Target: a volume per atom of 23.7 Å³ for CaSnCl4 (P4/nmm), give or take 0.2 Å³. The setting to find is the pressure. Calculations are done with rev-vdW-DF2 in VASP 6.6.1. The available settings are 0, 1, 2, 3 and 4 GPa. There are no runs at any other setting.

Starting point: 0 GPa, which gives 25.6 Å³. Current value: too high. The physics says that pressure lowers the volume per atom, so the next setting is 1 GPa, and it yields 24.5 Å³.

Draw a straight line through the last two points: it hits the target near 1.7 GPa. We take 2 GPa, the closest setting, and get 23.7 Å³. Inside the tolerance. The search finishes after three runs.

Here are all the runs from above, in the order they were done.

| pressure (GPa) | volume per atom (Å³) |
|---|---|
| 0 | 25.6 |
| 1 | 24.5 |
| 2 | 23.7 |